This search covers 10 crystals of space group R3m. The goal is a degree of spin polarisation near the Fermi level of 37.28 % within 3.00 %, and we calculate candidates one at a time using SCAN in VASP. The crystal structures used here had been relaxed beforehand with PBEsol. For every candidate, the mean atomic mass is known in advance. Here they are:

| candidate | mean atomic mass (u) |
|---|---|
| Cr2Pt2SnSb | 122 |
| Fe2AsI | 78 |
| Co2Pt2SnSb | 125 |
| Co2NiCu | 60 |
| GaInCuO4 | 45 |
| Mn2Pt2SnSb | 123 |
| ScFeO3 | 30 |
| Pt2Re2SnSb | 167 |
| Fe2AsBr | 67 |
| Fe2AsCl | 56 |

Earlier results for crystals of space group R3m show that those with a higher mean atomic mass mostly have a lower degree of spin polarisation near the Fermi level, which helps choose where to look next.

The search begins with Co2Pt2SnSb. Its degree of spin polarisation near the Fermi level is 17.72 %.

Too low a value calls for a lower mean atomic mass. The candidate Fe2AsI, with 78 u, is calculated next and gives 36.66 %.

This crystal meets the requirement, which finishes the search after two runs.